## Searching crystals that contain palladium for a target longitudinal speed of sound

Search among 12 crystals that contain palladium for a longitudinal speed of sound of 4.8 km/s within 0.1 km/s, calculating one candidate at a time with PET-OMat-S in UPET 0.3.1.

Known mean atomic mass of the candidates:

```
candidate     structure  mean atomic mass (u)
CoPd3Si3Ge           Pm                  66.9
Cu2AuPdSn2         I4mm                 111.3
InCoAgPd           P3m1                  97.0
FePd3              Pmmm                  93.8
CuAgPdSn             Pm                  99.1
Fe2CoPd            Cmmm                  69.3
Pd7Sb             Fm-3m                 108.3
Fe2CoNi2Pd3        Amm2                  75.9
Fe3Ni4Pd2Pt3       Pmm2                 100.0
Fe3Co4Pd             Pm                  63.7
Cd7Pd3            Im-3m                 110.6
FeCoPd2            Pmm2                  81.9
```

For crystals that contain palladium, earlier results link a higher mean atomic mass mostly to a lower longitudinal speed of sound, which guides the next choice. Run 1 is Pd7Sb, with longitudinal speed of sound at 4.2 km/s. The result is too low, so InCoAgPd follows, its mean atomic mass lower at 97.0 u. Result 3.8 km/s. Contrary to the guide, InCoAgPd is further off. Mean atomic mass alone does not set the result. Continuing. Since the value is below the target, the next candidate has a lower mean atomic mass: Fe2CoNi2Pd3 at 75.9 u, giving 5.1 km/s. The last two results, joined by a straight line, reach the target at a mean atomic mass of approximately 80.8 u. The next candidate is therefore FeCoPd2 (81.9 u), giving 4.8 km/s. It is within tolerance, so this is the crystal sought.